At which strain along [110] under uniaxial stress does Si (I4_1/amd) attain a minimum optical phonon frequency of 109.81 cm⁻¹ within 0.90 cm⁻¹? I address this question with PBEsol in VASP. I could only run calculations at 0, +1.5, +3 and +4.5 %, so the answer is restricted to these settings.

My first run, at +1.5 %, gives 122.31 cm⁻¹. This is too high, and a single run does not show which direction to take, so I run a second calculation at +3 %. It gives 116.53 cm⁻¹. A straight line through the last two runs reaches the target at about +4.7 %. The nearest available setting is +4.5 %, which gives 110.40 cm⁻¹. The result agrees with 109.81 cm⁻¹ within the tolerance, which concluded the search. In total I made three runs.